**Tuning the mean nearest-neighbour distance of GaSb (zinc blende) through the biaxial strain in the (001) plane**

Aim: find the biaxial strain in the (001) plane at which GaSb (zinc blende) has a mean nearest-neighbour distance of 2.621 Å, within 0.001 Å, using PBEsol in Quantum ESPRESSO. The only available settings are -2.4, -1.6, -0.8 and 0 %.

First run at 0 %: 2.645 Å.
Stretching a crystal usually moves its atoms apart. With the current value too high, the next setting is −0.8 %, which yields 2.636 Å.
The linear estimate from the last two runs is about −2.13 %, so the next run is at −2.4 %, the nearest setting: 2.622 Å.
That is close enough to the target of 2.621 Å, and the search stops after three runs.